We look for a crystal with a volume per atom of 8.8 Å³, within 0.6 Å³, among 13 crystals of two elements. Candidates are calculated one at a time with PBE, using VASP. For each candidate, the mean atomic mass is already known and is given in the following table.

| candidate | structure | mean atomic mass (u) |
|---|---|---|
| RbP3 | R-3m | 45 |
| Si2C | antifluorite | 23 |
| CdS | Immm | 72 |
| Na3B2 | P-3m1 | 18 |
| Si6Ge | Im-3m | 34 |
| PdB3 | Fd-3m | 35 |
| Ga2B3 | R-3m | 34 |
| In4Fe | Im-3m | 103 |
| KSi3 | I-4m2 | 31 |
| AuOs3 | P6/mmm | 192 |
| B6N | Im-3m | 11 |
| PbO | Cm | 112 |
| B3O7 | P-6m2 | 14 |

For crystals of two elements, earlier results indicate that the volume per atom is mostly larger where the mean atomic mass is higher. The choice of candidates follows this trend.

1. Starting with Ga2B3, the calculated volume per atom is 10.7 Å³.
2. This is too high, so the next candidate has a lower mean atomic mass: Si2C, whose mean atomic mass is 23 u. It gives 12.9 Å³.
3. With Si2C, the value moved away from the target despite the rule of thumb, so the mean atomic mass is not the whole story. The search carries on from here. Since the value is too high, the next choice is B6N, with a lower mean atomic mass of 11 u. The result is 8.4 Å³.

With this result, the search for a crystal near 8.8 Å³ is complete.